To find the biaxial strain in the (001) plane that gives GaIn2S3 (Immm) a strain normal to the plane of -0.6 % (within 0.1 %), I ran VASP with PBE at several settings. Keep in mind that the settings are limited to -1.5, -0.75, +0.75 and +1.5 %.

I started at -0.75 %. That gave 0.6 %.

The value so far is too high. We know that a crystal that is stretched in a plane usually gets thinner across it. So I tried +1.5 % next. It gives -1.2 %.

A linear estimate from the last two runs puts the target near +0.75 %. I used +0.75 %, the closest setting available. The result was -0.6 %.

This lies within the tolerance of the target. The search took three runs.